### The band gap of crystals of space group Imm2 that contain phosphorus: a search for a target value

There are 8 crystals of space group Imm2 that contain phosphorus to choose from. The aim is a band gap of 1.84 eV, within 0.06 eV. Candidates are calculated one after the other with rSCAN in VASP. Each structure had first been relaxed with a different method, PBE. Each candidate is listed with its mean atomic mass, which is known beforehand.

```
candidate    mean atomic mass (u)
TaNbAsP                        95
Nb3AsP2                        69
Al2InAs2P                      58
AlIn4AsP4                      69
TaNbP2                         84
AlGa2As2P                      58
AlGa2Sb2P                      73
Al3Ga2As2P3                    46
```

We draw on earlier results for crystals of space group Imm2 that contain phosphorus. In these, a higher mean atomic mass usually comes with a smaller band gap. The search is guided accordingly.

First, AlIn4AsP4 is calculated. Its band gap is 0.98 eV. The result lies below the target. We therefore turn to a crystal with a lower mean atomic mass: Al3Ga2As2P3, at 46 u. Its value is 1.81 eV. The result matches the target of 1.84 eV. This crystal is the one sought.